Among 10 films that contain nickel, we look for one with a maximum atomic spin moment of 3.0 μB, to within 0.1 μB. Candidates are calculated one after another with WC in FLEUR. The geometries come from an earlier relaxation with PBE. Earlier calculations give the density of states near the Fermi level for each candidate, as listed below.

| candidate | crystal structure | film | DOS within 0.2 eV of the Fermi level (states/eV per atom) |
|---|---|---|---|
| Co5Ni2(001) | – | 12 Å, Ni at the surface | 1.279 |
| CoNiPt(001) | – | 13 Å, Pt at the surface | 1.274 |
| MnNi2(110) | – | 8 Å, Ni at the surface | 1.176 |
| Fe2Ni2W(0001) | – | 8 Å, W at the surface | 1.115 |
| Ni2Cu3Au(001) | – | 13 Å, Ni at the surface | 1.010 |
| Ni2Au3(111) | – | 12 Å, Ni at the surface | 1.535 |
| FeNi3(111) | Cu3Au type | 10.2 Å | 0.857 |
| MnFeNi2(110) | P4/mmm | 7.4 Å | 0.909 |
| FeNi(110) | P4/mmm | 8.9 Å | 0.906 |
| AlCo2Ni2Pt(001) | – | 13 Å, Al at the surface | 1.155 |

In earlier results for films that contain nickel, the density of states near the Fermi level and the maximum atomic spin moment mostly move in opposite directions: a higher density of states near the Fermi level, a smaller maximum atomic spin moment. This trend guides the search among the candidates. We start with Fe2Ni2W(0001). The result is 2.4 μB. To raise the result, Ni2Cu3Au(001) is taken next, with a lower density of states near the Fermi level of 1.010 states/eV per atom. It gives 0.6 μB. The rule of thumb fails for Ni2Cu3Au(001), whose result moved away from the target. So the density of states near the Fermi level is not sufficient as a guide, and the search proceeds. To raise the result, FeNi3(111) is taken next, with a lower density of states near the Fermi level of 0.857 states/eV per atom. It gives 3.0 μB. This crystal meets the target 3.0 μB within the tolerance, so it is the one sought. The search ends after three runs.